For PbSe (rock salt), which share of Pb replaced by Ge gives a bulk modulus of 65.1 GPa, within 0.7 GPa? Each run is a PBEsol calculation in VASP 6.6.1. Runs can be made only at 0, 25, 50, 75 and 100 %. Settings in between cannot be run.

The search begins at 50 %, with a result of 61.5 GPa. A second run is needed to find the direction, since the value is too low. At 100 % it gives 69.3 GPa. The last two runs define a straight line. It hits the target near 73 %. The run at 75 %, the nearest setting, gives 65.5 GPa. The target was 65.1 GPa. This result is within the tolerance, so the search ends.

The runs described so far are listed below in order.

```
share replaced (%)  bulk modulus (GPa)
50                                61.5
100                               69.3
75                                65.5
```